At what biaxial strain in the (0001) plane does the density of Zr2AlN (P6_3/mmc) reach 5.765 g/cm³, to within 0.010 g/cm³? We answer this with PBE calculations in VASP 6.6.1. Since calculations could be done at -2, -1, 0, +1 and +2 % only, the question must be answered among these values.

The search opens with a run at 0 %, which gives 5.616 g/cm³.
With the value too low, the relevant fact is that stretching a crystal usually lowers its density. Accordingly the next run uses -1 %, giving 5.687 g/cm³.
The linear estimate from the last two runs is about -2.1 %. The nearest setting we can use is -2 %, giving 5.760 g/cm³.
That is close enough to 5.765 g/cm³, and the search stops after three runs.